At what pressure does the mean nearest-neighbour distance of Ta2HgMo (Heusler) equal 2.830 Å to within 0.002 Å? This is determined by r2SCAN calculations in the unnamed code. Runs can be performed at 0, 4, 8 and 12 GPa, and at no other setting.

A first calculation at 0 GPa returns 2.848 Å. Present result: too high. Relevant relation: pressure usually brings the atoms closer together. Next setting: 8 GPa. Result at 8 GPa: 2.814 Å. From the last two runs a linear estimate gives about 4.2 GPa, so the next run is at 4 GPa, the nearest setting to it. It returns 2.830 Å. The result, 2.830 Å at 4 GPa, lies within the tolerance. The search ends after three runs.